**Screening crystals that contain oxygen for a target density**

The goal was to identify which of 9 crystals that contain oxygen has a density of 4.8 g/cm³ to within 0.1 g/cm³. For this purpose, the density was calculated with RPBE in SIESTA 5.4.2, one candidate after another.

The table below gives the known mean atomic mass for every candidate.

<table>
<tr><th>candidate</th><th>structure</th><th>mean atomic mass (u)</th></tr>
<tr><td>VCrO4</td><td>Cmmm</td><td>27.82</td></tr>
<tr><td>ZrHfO4</td><td>P2_12_12</td><td>55.62</td></tr>
<tr><td>Mg2C2S3O3</td><td>C2</td><td>21.68</td></tr>
<tr><td>AlGaO3</td><td>R3m</td><td>28.94</td></tr>
<tr><td>Zr3Hf2O10</td><td>R-3m</td><td>52.71</td></tr>
<tr><td>ZrHfO4</td><td>I4_1/a</td><td>55.62</td></tr>
<tr><td>Re2MoO9</td><td>P4/mmm</td><td>51.03</td></tr>
<tr><td>TaNbO4</td><td>P2_1/c</td><td>56.31</td></tr>
<tr><td>ZrSnPb2O6</td><td>P4mm</td><td>72.03</td></tr>
</table>

Since earlier results for crystals that contain oxygen show that a higher density is mostly found where the mean atomic mass is higher, the search was directed accordingly.

1. The search started with Re2MoO9, whose density comes out as 6.2 g/cm³.
2. The value exceeds the target, and we therefore selected VCrO4, whose mean atomic mass of 27.82 u is lower. Its calculation gives 4.6 g/cm³.
3. A straight line through the last two results puts the target at a mean atomic mass of about 30.72 u. Of the candidates left, AlGaO3 comes nearest, with 28.94 u. It gives 4.8 g/cm³.

The crystal thus meets the target of 4.8 g/cm³ within the tolerance and is the one the search was aimed at.